Among 9 crystals of space group I4/mmm that contain oxygen, we seek one with a density of 3.149 g/cm³ within 0.200 g/cm³. The density is calculated for one candidate at a time with PBE in VASP.

The table below lists the previously known mean atomic mass of each candidate.

| candidate | mean atomic mass (u) |
|---|---|
| Ga2SnO2 | 58 |
| HfO3 | 57 |
| Si2As2O | 44 |
| Zn2BeS2O | 37 |
| SnO3 | 42 |
| SrAl2O2 | 35 |
| PbO3 | 64 |
| Li2AlO2 | 15 |
| Mg3Te2O | 57 |

For crystals of space group I4/mmm that contain oxygen, prior data suggest that the mean atomic mass and the density rise together: a higher mean atomic mass mostly coincides with a higher density. This relation is used to guide the search.

1. The initial candidate, Mg3Te2O, returns a density of 3.578 g/cm³.
2. The result being too high, the search proceeds to SnO3, whose mean atomic mass of 42 u is lower. It returns 6.778 g/cm³.
3. The result for SnO3 moved away from the target, contrary to the rule of thumb, indicating that the mean atomic mass is not the only factor. The search continues. With the result too high, SrAl2O2 is selected for its lower mean atomic mass (35 u). Its calculated value is 2.993 g/cm³.

Its result meets the target of 3.149 g/cm³, so this is the crystal that was looked for.